To find the biaxial strain in the (0001) plane at which GaN (wurtzite) has a mean nearest-neighbour distance of 1.9587 Å within 0.0009 Å, runs at several settings are calculated with r2SCAN in the unnamed code. Calculations are available only at -2, -1, 0, +1 and +2 %.

A first run at 0 % yields 1.9456 Å.

So far the value is too low. It is known that stretching a crystal usually moves its atoms apart, and this points to +2 % as the next setting. The calculation there gives 1.9583 Å. This meets the target of 1.9587 Å within the tolerance, which ends the search.